The thickness of a film with (110) faces is varied until the minimum direct gap of CsCl (CsCl type) equals 5.733 eV to within 0.004 eV. Each run is a calculation with HSE06@PBE in GPAW. The crystal structures used in these calculations had previously been relaxed with LDA. Runs can be carried out at 8.4, 11.2, 14 and 16.8 Å only.

At 11.2 Å, the starting point, the calculation returns 5.710 eV.

This is too low. Since a single run does not show in which direction to move, a second run is made at 8.4 Å, giving 5.631 eV.

Reversing the direction of the search, the next run is made at 16.8 Å. It gives 5.743 eV.

The target lies between the results at 11.2 Å and 16.8 Å, so the next run is made at 14 Å, between the two. It gives 5.734 eV.

This value agrees with the target of 5.733 eV within the tolerance, so no further run is required.